Debye temperature of crystals of space group P4/mmm: locating a target value

Task: find, among 13 crystals of space group P4/mmm, a crystal whose Debye temperature is 325.3 K (tolerance 20.0 K). Method: HSE06, program: unnamed code, one candidate per run.

The table below gives the known mean atomic mass of each candidate.

| candidate | mean atomic mass (u) |
|---|---|
| NiPd2Sn | 97.6 |
| La2CuPd | 111.9 |
| Ba6SiGeO2 | 95.7 |
| CaYFe2O5 | 35.6 |
| NbAl5Co4 | 46.4 |
| InNi2Au | 107.3 |
| VMo7 | 90.3 |
| Ca6SiGeO2 | 37.3 |
| Sr6SiGeO2 | 65.8 |
| Al3Ni2Ru | 49.9 |
| Al4GaCo5 | 47.2 |
| FeSi2 | 37.3 |
| Y3Zn2Pd | 84.0 |

In earlier results for crystals of space group P4/mmm, the mean atomic mass and the Debye temperature mostly move in opposite directions: a higher mean atomic mass, a lower Debye temperature. This trend guides the search among the candidates.

For FeSi2, the first candidate, the calculated Debye temperature is 776.4 K. Since the value exceeds the target, we move to a higher mean atomic mass and take InNi2Au, whose mean atomic mass is 107.3 u. The result is 312.3 K. This crystal meets the target 325.3 K within the tolerance, so it is the one sought. The search ends after two runs.